### Ge5Sn3C2 (Imm2): choice of biaxial strain in the (001) plane for a target volume per atom

PBE calculations in VASP are used to find the biaxial strain in the (001) plane that gives Ge5Sn3C2 (Imm2) a volume per atom of 21.23 Å³. A result within 0.07 Å³ counts as a match. Only -3, -1.5, 0, +1.5 and +3 % can be used as settings.

The first calculation is done at 0 %. It gives 21.91 Å³. The value so far is too high. It is known that stretching a crystal usually gives it more volume. The next setting is therefore -3 %. It gives 21.24 Å³. The result meets the target within the tolerance. No further runs are needed.